**Matching a target electron affinity among films with (110) faces**

Here we search 16 films with (110) faces for an electron affinity of 2.939 eV, to within 0.100 eV. Each candidate is calculated in turn with PBEsol, using VASP 6.6.1.

Here is the band gap for each candidate, taken from earlier calculations.

| candidate | crystal structure | film | band gap (eV) |
|---|---|---|---|
| Li2S(110) | antifluorite | 10.1 Å | 3.374 |
| Pb4TeSe2S(110) | P4mm | 9.2 Å | 0.467 |
| MgSiAs2(110) | I-42d | 6.3 Å | 0.379 |
| ZnCdTe2(110) | I-42d | 8.9 Å | 1.604 |
| ZrCoBi(110) | half-Heusler | 4.3 Å | 0.156 |
| SnS2(110) | I-42d | 6.1 Å | 1.108 |
| Rb2IBr(110) | P4/mmm | 10.6 Å | 4.029 |
| NaBr(110) | rock salt | 12.5 Å | 3.644 |
| TlI(110) | – | 15 Å, Tl at the surface | 1.470 |
| AlP(110) | zinc blende | 13.6 Å | 0.939 |
| GaSb(110) | – | 9 Å, Sb at the surface | 0.485 |
| PbS(110) | rock salt | 16.7 Å | 0.803 |
| Si(110) | diamond | 9.6 Å, H-capped | 0.934 |
| LaTaO4(110) | Cmc2_1 | 7.6 Å | 3.897 |
| Sr2SnO4(110) | Cmce | 13.0 Å | 2.378 |
| LiCuCl2(110) | – | 7 Å, Cu at the surface | 1.470 |

The choice is guided by a trend seen earlier for films with (110) faces: those with a larger band gap tend to have a smaller electron affinity.

The first candidate is MgSiAs2(110), with an electron affinity of 4.725 eV. The result is above the target. Moving to a larger band gap, we try Sr2SnO4(110) (2.378 eV), which gives 2.939 eV. That is a match, which ends the search after two runs.